**Lattice parameter c of Al6AsP5 (P-4m2) as a function of pressure**

Al6AsP5 (P-4m2): the pressure that gives a lattice parameter c of 16.2986 Å within 0.0100 Å is sought. Each run uses PBEsol in ABINIT 10.8.3. The grid of settings is fixed at 0, 1, 2, 3 and 4 GPa, so every run has to use one of these.

At 2 GPa the result is 16.3914 Å.

As pressure usually shortens the lattice parameters, a value that is too high calls for a step toward 3 GPa. That run gives 16.3330 Å.

Drawing a line through the last two results gives about 3.6 GPa. At 4 GPa the result is 16.2766 Å.

Result of the search: no setting fits. The neighbours 3 GPa and 4 GPa bracket 16.2986 Å, but both lie outside the tolerance. Closest is 4 GPa with 16.2766 Å. A straight line through both results crosses 16.2986 Å at roughly 3.6 GPa.